### Screening crystals that contain platinum by density

Goal: a density of 12.48 g/cm³, to within 0.30 g/cm³. The candidates are 12 crystals that contain platinum. MACE-MPA-0 calculations in MACE 0.3.16 are run for one at a time. Known beforehand is the mean atomic mass of each candidate:

| candidate | structure | mean atomic mass (u) |
|---|---|---|
| Pt7Si4 | Imm2 | 134 |
| Na3PtO2 | P4_2/mnm | 49 |
| LaSmPt2Rh2 | Imm2 | 148 |
| NiPtSi2 | Pmn2_1 | 77 |
| LuPtSn2 | P4/mmm | 152 |
| Mn6PtRuC2 | P4/mmm | 65 |
| Co2NiPt5Si8 | Cm | 86 |
| Pt5Rh2Ru7 | P3m1 | 135 |
| Ni3Pt | Cmmm | 93 |
| Fe6CoPt | P4/mmm | 74 |
| ZrPtSiP | P4/nmm | 86 |
| Au2Pt | Immm | 196 |

A rule from earlier results applies to crystals that contain platinum. Those with a higher mean atomic mass mostly have a higher density. So the mean atomic mass guides the choice.

First up: ZrPtSiP, with a density of 8.81 g/cm³. Below target, so the search turns to a higher mean atomic mass. Pt7Si4 has 134 u and gives 14.88 g/cm³. Too high. We move to a lower mean atomic mass and pick Ni3Pt (93 u). The result is 12.52 g/cm³. That is close enough to 12.48 g/cm³. The search ends after three runs.